The search concerned NdRh3C (Pm-3m): at which biaxial strain in the (001) plane would its density be 10.18 g/cm³, within 0.01 g/cm³? It was carried out with PET-OMat-S in UPET. Only the settings -1.5, -0.75, 0, +0.75 and +1.5 % were open to calculation.

The first run, at 0 %, gave 10.24 g/cm³. The current result was too high. As stretching a crystal usually lowers its density, the setting was moved to +1.5 %, where the value came out at 10.12 g/cm³.

A straight line through the last two runs reached the target at about +0.75 %. The nearest available setting was +0.75 %, which gave 10.18 g/cm³. It fell within the tolerance, so the search stopped at this point.